### Finding the share of S replaced by Se for a set lattice parameter a in Zn2CdHgS4 (Pm)

The search varies the share of S replaced by Se until the lattice parameter a of Zn2CdHgS4 (Pm) matches 6.9643 Å within 0.0100 Å, using LDA in CP2K. Only the settings 0, 25, 50, 75 and 100 % are available for this search.

Starting at 0 %, the calculation gives 6.7633 Å. The first result, from a setting at the end of the range, lies below the target. The remaining settings all lie on one side, and the search picks 25 % from them. This run returns 6.8301 Å. By a linear estimate from the last two runs, the target lies at about 75 %. At the nearest setting, 75 %, the result is 6.9974 Å. Since the results at 25 % and 75 % bracket the target, the search continues at 50 %, between the two. This gives 6.9262 Å. The settings 50 % and 75 % are neighbours, and the target of 6.9643 Å lies between their results, but neither result falls within the tolerance. The closest is 75 %, with 6.9974 Å. A straight line between the two results reaches the target at about 63 %.